This entry records a search among 8 crystals that contain lead for a minimum direct gap of 1.429 eV, within 0.090 eV. I run AM05 in SIESTA for one candidate at a time.

From earlier calculations I already have the formation energy for every candidate, listed below.

| candidate | formation energy (eV/atom) |
|---|---|
| ZnCdPbSe3 (P3m1) | -0.436 |
| Rb2CdPbI6 (P4/mmm) | -1.089 |
| BaPbO3 (Imma) | -1.743 |
| PbTiO3 (R3m) | -2.392 |
| Rb2CdPbBr6 (P4/mmm) | -1.339 |
| Rb2CdPbCl6 (P4/mmm) | -1.507 |
| Rb2CdPbF6 (P4/mmm) | -2.467 |
| Pb2SeS (P4/mmm) | -0.605 |

I rely on a trend seen in earlier results for crystals that contain lead: those with a higher formation energy mostly have a smaller minimum direct gap.

For Rb2CdPbF6, the first candidate, I get 3.562 eV.

That is too high, so I take a crystal with a higher formation energy: Rb2CdPbI6, with -1.089 eV/atom. It gives 1.385 eV.

That matches the target of 1.429 eV, so the search ends here after two runs.